## Biaxial strain in the (001) plane needed to reach a target density in ZrCuSi2 (P4/nmm)

The task is to find the biaxial strain in the (001) plane at which ZrCuSi2 (P4/nmm) has a density of 5.959 g/cm³, to within 0.010 g/cm³. The calculations use AM05 in SIESTA. The runs were limited to -3, -2, -1 and 0 %, and any answer has to be chosen from among these settings.

Run one is made at 0 %. It gives 5.807 g/cm³. Because stretching a crystal usually lowers its density, a result that is too low tells us which side to search on. The next run uses -2 % and gives 5.928 g/cm³. Going on in the same direction, the next calculation is at -3 %. It gives 5.985 g/cm³. For this case no setting is good enough. The target of 5.959 g/cm³ lies between the results for -3 % and -2 %, neighbours in the list of settings, and both miss it by more than the tolerance. -3 % comes closest, at 5.985 g/cm³, and a straight line through the two results meets the target at about -2.5 %.